Which of 13 crystals that contain boron had a formation energy of 0.27 eV/atom, within 0.03 eV/atom? To find out, we calculated the formation energy of one candidate at a time, using RPBE in SIESTA. We already had the mean atomic mass of all candidates, as shown in the table below.

```
candidate    structure  mean atomic mass (u)
Ru2BSb            P2_1                  83.7
BSb        zinc blende                  66.3
In3B5C            Amm2                  45.6
Os2BSb            P2_1                 128.3
OsB2              Pmmn                  70.6
B2PN             P-4m2                  16.7
ReB2              Pmmn                  69.3
B2SbP             P3m1                  43.6
Fe2BSb            P2_1                  61.1
BN            wurtzite                  12.4
InB6Sb7            R3m                  73.7
Mg3B5C            Amm2                  15.4
B2PN              P3m1                  16.7
```

Our choice was guided by earlier results for crystals that contain boron. In those, a higher mean atomic mass had mostly come with a higher formation energy. Our first calculation was for Mg3B5C, which gave -0.10 eV/atom. Since the value was too low, the next candidate needed a higher mean atomic mass. We took B2SbP (43.6 u), which gave 0.15 eV/atom. A straight line through the last two results gave about 57.1 u for the mean atomic mass we needed. The closest candidate still available was Fe2BSb, at 61.1 u, and it gave 0.25 eV/atom. Its result fell within the tolerance of the target, and we ended the search after three runs.